Using Quantum ESPRESSO 7.5 with PBE+D3(BJ), runs at several values of the biaxial strain in the (0001) plane are made until the strain normal to the plane of GaInSeS (R3m) is within 0.1 % of −1.2 %. Runs are available only at the following settings: -1.6, -0.8, +0.8 and +1.6 %.

The first run, at −0.8 %, gives 0.5 %. At this point the value is too high. We know that a crystal that is stretched in a plane usually gets thinner across it. Following that, the next choice is +1.6 %, and the result is −1.2 %. That is within the tolerance, so the search ends here.